This entry records a search among 8 crystals that contain nitrogen for a minimum optical phonon frequency of 55.8 cm⁻¹, within 1.0 cm⁻¹. I run HSE06+D3(BJ) in the unnamed plane-wave code for one candidate at a time.

The mean nearest-neighbour distance of each candidate is known from earlier calculations:

| candidate | structure | mean nearest-neighbour distance (Å) |
|---|---|---|
| HgH4C3NF2 | P-1 | 1.43 |
| H4C4NO | C2/c | 1.11 |
| C8NCl4 | P-1 | 1.45 |
| H5C5N3O | P-1 | 1.14 |
| H4C9N2O | C2/m | 1.20 |
| CuH12C4N20F2 | P4nc | 1.20 |
| H3C8NOF2 | P2_1/c | 1.22 |
| H3C8N2O2 | P2_1 | 1.20 |

For crystals that contain nitrogen, earlier results suggest that the minimum optical phonon frequency is mostly lower when the mean nearest-neighbour distance is larger. I pick the next candidate with this in mind. I start with CuH12C4N20F2, which gives 40.0 cm⁻¹. Too low, so I move to a smaller mean nearest-neighbour distance and pick H4C4NO (1.11 Å). The result is 58.9 cm⁻¹. The last two results define a straight line that reaches the target at a mean nearest-neighbour distance of about 1.12 Å. Of the candidates not yet calculated, H5C5N3O (1.14 Å) is closest, and its result is 55.9 cm⁻¹. This crystal meets the target within the tolerance, and I stopped after three runs.